You wanted to know what biaxial strain in the (0001) plane brings the in-plane stress of ZnGeO3 (R3c) to −5.71 GPa, give or take 1.00 GPa. I ran PET-MAD-S 1.6 calculations in UPET 0.3.1 to find out. Bear in mind that the only settings available for runs are -2, -1, +1 and +2 %.

At −2 %, the starting point, the result was −10.72 GPa. Because more stretching needs more tensile stress, a value that is too low tells you which side of the range to search. I therefore went to +1 % and got 4.91 GPa. Going by a straight line through the two most recent runs, the target should lie near −1.0 %. I used the nearest available setting, −1 %, which gave −5.19 GPa. That falls within the tolerance, so no further runs were needed.